### Cu3Ag3SnSb (Pmm2): adjusting pressure to reach a set lattice parameter b

The question was at which pressure the lattice parameter b of Cu3Ag3SnSb (Pmm2) reaches 5.76 Å, within 0.01 Å. We answered it with PBEsol calculations in GPAW 26.7.0. Only the settings 0, 4, 8 and 16 GPa were available for the runs.

A first run was made at 0 GPa and gave 5.80 Å. Because pressure usually shortens the lattice parameters and the last result was too high, the next setting followed directly: 8 GPa. Its run gave 5.67 Å. A straight line through the last two runs reached the target at about 2.5 GPa. The nearest available setting was 4 GPa, which gave 5.73 Å. Results for 0 GPa and 4 GPa, two neighbouring settings, enclosed the target of 5.76 Å. Both lay outside the tolerance, so the search stopped without a match. Of the two, 4 GPa was closer with 5.73 Å, and a linear estimate put the target at about 2.3 GPa.